**Which pressure brings the density of ZrRu (CsCl type) to its target value**

At what pressure does the density of ZrRu (CsCl type) come to 9.73 g/cm³, within 0.03 g/cm³? To answer this, we ran calculations with PBEsol in VASP 6.6.1 at a sequence of settings. The calculations could only be carried out at 0, 3, 6 and 12 GPa, so the answer has to be read from these settings.

A first run at 12 GPa yielded 9.98 g/cm³. The value obtained so far was too high, and since pressure raises the density, the search moved to 6 GPa, which gave 9.73 g/cm³. That is close enough to the target of 9.73 g/cm³, and no further runs were needed.